Among 12 crystals that contain oxygen, one with a mean nearest-neighbour distance of 2.2891 Å, within 0.0080 Å, is to be found. Candidates are calculated one by one with r2SCAN in VASP.

We already know the mean atomic mass of all candidates:

```
candidate,structure,mean atomic mass (u)
KScZr2O6,Amm2,36.25
Y2TaNbO8,P-1,48.30
Ag2SnPbO4,P-6m2,75.71
KYNb2O6,P4/mmm,40.98
Sr2TiFeO6,Fm-3m,37.49
TaVO4,R-3m,49.31
ZnCd5O6,P2/m,60.29
Zn3SO2,Cmc2_1,43.37
MgZn3O4,Cmc2_1,35.56
Al4B2O,Cm,20.79
Sr2FeBiO6,Fm-3m,53.61
In2O3,R3m,55.53
```

Among crystals that contain oxygen, a higher mean atomic mass mostly goes with a larger mean nearest-neighbour distance, according to earlier results. This helps us choose the next candidate.

For the first candidate, KYNb2O6, we obtain a mean nearest-neighbour distance of 2.1492 Å.

The value falls short, which points to a crystal with a higher mean atomic mass. For ZnCd5O6 (mean atomic mass 60.29 u) the calculation yields 2.2852 Å.

That matches the target of 2.2891 Å, and the search is complete.